Which of 12 crystals of space group Cm has a density of 4.9 g/cm³, within 0.2 g/cm³? The density is calculated with r2SCAN+rVV10 in VASP 6.6.1, one candidate at a time.

For all candidates, the mean atomic mass is known in advance. The values are as follows.

| candidate | mean atomic mass (u) |
|---|---|
| Sn8TeO7 | 74 |
| VSn2Se5S | 79 |
| Sn8TeSe7 | 102 |
| Sn8TeS7 | 81 |
| GaBi2SbTe6 | 138 |
| Cd4Te3S | 108 |
| NbMoSe4 | 84 |
| Sn2Se3S | 84 |
| Zr2Se3S | 75 |
| AlB2PN2 | 18 |
| ReMo2S6 | 63 |
| Al3PSeS2 | 36 |

Among crystals of space group Cm, a higher mean atomic mass has mostly gone with a higher density in earlier results. The choice of candidates follows this.

The calculation for Sn2Se3S, the first candidate, yields 5.5 g/cm³. The result exceeds the target. The next candidate should have a lower mean atomic mass, and Zr2Se3S, at 75 u, is chosen. It yields 5.0 g/cm³. This is the crystal sought. The search ends after two runs.